Among 13 crystals of space group I-4, the aim is to find one with a longitudinal speed of sound of 9.7 km/s, within 0.1 km/s. The longitudinal speed of sound is calculated with PET-MAD-S 1.6 in UPET, one candidate at a time.

The mean atomic mass is already known for every candidate. The table below lists it.

```
candidate   mean atomic mass (u)
AlGaAg2Se4                 78.54
ZnCdSi2As4                 66.71
Al4GaAs5                   55.23
CaAlGaSe4                  64.67
Al4GaN5                    24.77
Li2AlInS4                  35.49
Al4GaSb5                   78.65
HfTiV4H8                   31.30
Li2CdSiSe4                 58.78
MgHfCu2Te4                105.04
ZnCu2SiS4                  43.60
HfGe2SnO8                  47.54
YGaAg2H8                   31.87
```

Earlier work on crystals of space group I-4 links the mean atomic mass to the longitudinal speed of sound inversely. Where the mean atomic mass is higher, the longitudinal speed of sound mostly falls. This guides the selection.

The first candidate is HfTiV4H8. Its longitudinal speed of sound comes out as 5.7 km/s. The result is below the target. Moving to a lower mean atomic mass leads to Al4GaN5, whose mean atomic mass is 24.77 u. The calculation gives 9.7 km/s. It meets the target of 9.7 km/s within the tolerance. The search ends after two runs.